Task: find the strain along [0001] under uniaxial stress that brings the uniaxial stress of ZrHfGeN (R3m) to 3.0 GPa. The result may deviate by 0.3 GPa. We compute with PET-OMat-S in UPET. We can run the calculation at -3, -1.5, +1.5 and +3 %, and at no other setting.

We start at -1.5 %. The result is -1.2 GPa. The value so far is too low. We know that more stretching needs more tensile stress. The next setting is therefore +1.5 %. It gives 1.6 GPa. Draw a straight line through the last two points. It meets the target near +3.0 %. At +3 %, the closest setting, we get 2.9 GPa. This is within the tolerance. The search ends.